At what biaxial strain in the (0001) plane does the band gap of W3MoS8 (P-6m2) reach 0.98 eV, within 0.01 eV? Calculations with r2SCAN in Quantum ESPRESSO were used to find out. The geometries used here come from an earlier relaxation with PBE+D3(BJ), not with the method that produced the tabulated values. Calculations are available only at the following settings: -4.5, -3, -1.5 and 0 %.

Starting from 0 %, the first result is 0.94 eV.

The first run sat at one end of the available settings and its value came out too low. That leaves only the settings on one side, so the next run uses -1.5 %, which gives 0.98 eV.

That is close enough to the target of 0.98 eV, and the search ends.